The question is which of 13 crystals that contain carbon has a density of 1.67 g/cm³, within 0.30 g/cm³. The density is calculated with PET-OMat-S in UPET 0.3.1, one candidate at a time.

Each candidate's mean atomic mass is known beforehand and listed here.

```
candidate   structure  mean atomic mass (u)
ZrV2CN2          P3m1                 38.86
Zr2Hf3C5         R-3m                 77.80
Si4GeC3            Cm                 27.63
VSi5C6          P-4m2                 21.95
Na6TeC          P-6m2                 34.69
Si2Ge3Pb2C       Amm2                 87.56
MnBC            P-6m2                 25.92
Na4PC4N3         Fmm2                 17.75
CaZnC2O6          R-3                 22.55
PtSi5SnC5        P3m1                 42.86
Si5PbC6          P3m1                 34.97
CaCdC2O6          R-3                 27.25
Hf3CN2         I4/mmm                 95.92
```

The choice of candidates rests on earlier results for crystals that contain carbon: those with a higher mean atomic mass mostly have a higher density.

1. First candidate: Zr2Hf3C5, giving 10.14 g/cm³.
2. The value is too high, so a lower mean atomic mass is needed. Na4PC4N3, at 17.75 u, gives 1.58 g/cm³.

This is the crystal in question. The search is finished after two runs.